Band gap of Mg2Zn3CdO6 (P3m1) as a function of biaxial strain in the (11-20) plane

This section describes a search for the biaxial strain in the (11-20) plane that brings the band gap of Mg2Zn3CdO6 (P3m1) to 1.37 eV, within a tolerance of 0.02 eV. All runs used PBEsol in VASP. Runs could be performed only at -2.4, -1.2, 0, +1.2 and +2.4 %.

A first run at 0 % gives 1.29 eV. Because the value is too low and one run gives no direction, we made a second run at +2.4 %. This yields 1.03 eV.

The linear estimate based on the last two runs is about −0.7 %. At −1.2 %, the nearest setting available, the result is 1.33 eV. The last step helped but was not large enough. A run further on, at −2.4 %, gives 1.37 eV. This value is close enough to the target of 1.37 eV, and no further runs are needed.